We calculate the density of Sn (I4_1/amd) with r2SCAN in the unnamed plane-wave code at several values of the pressure, and stop when it reaches 6.94 g/cm³ within 0.03 g/cm³. We restrict the search to -2, -1, 0, 7, 15, 30 and 75 GPa, since the setup allows runs at these settings only.

The first run, at -1 GPa, gives 7.01 g/cm³. The result so far is too high. Since pressure raises the density, the search moves to -2 GPa, which gives 6.86 g/cm³. No setting meets the tolerance. The neighbouring settings -2 GPa and -1 GPa bracket 6.94 g/cm³, and -1 GPa comes closest with 7.01 g/cm³. Interpolating linearly between them puts the target at about -1.5 GPa.